**Dependence of the volume per atom of FeNi6Pt (Pmm2) on the biaxial strain in the (010) plane**

I looked for the biaxial strain in the (010) plane at which the volume per atom of FeNi6Pt (Pmm2) reaches 11.853 Å³, within 0.020 Å³, by calculating it with MACE-MPA-0 in MACE 0.3.16. Only -1, 0, +1 and +2 % can be used as settings.

Starting at +2 %, I obtain 12.002 Å³. At this point the result was too high. It is known that stretching a crystal usually gives it more volume, so the next run used +1 % and gave 11.851 Å³. The value is within the tolerance, so the search was complete after two runs.